To pin down the strain along [111] under uniaxial stress at which Cs2SnI6 (Fm-3m) had a density of 4.375 g/cm³, within 0.005 g/cm³, a series of PBE runs was made in VASP. Only a fixed set of settings was available for the simulations: -2, -1, 0, +1 and +2 %.

A first calculation at +2 % yielded 4.303 g/cm³. With the current value too low, the search drew on a basic fact: stretching a crystal usually lowers its density. Following it, the next run was made at 0 % and gave 4.353 g/cm³.

A linear estimate from the last two runs put the target near -0.9 %, so the run was made at -1 %, the closest setting available. It gave 4.376 g/cm³. The value was within the tolerance of the target, which ended the search after three runs.